The task is to find the biaxial strain in its plane at which SnSeS (single layer) has an ionisation energy of 6.35 eV, give or take 0.01 eV. We use PBEsol in SIESTA and try one setting after another. Only 0, +0.75, +1.5 and +3 % are available as settings for the runs, and any answer must be chosen from among them.

To get started, we calculate at 0 % and obtain 6.28 eV. Since the first run sat at the edge of the available settings and its value was too low, all remaining candidates lie on one side. Of these, +0.75 % comes next, and it gives 6.35 eV. This is close enough to 6.35 eV to count as a match, so no further runs are needed. In total we made two runs.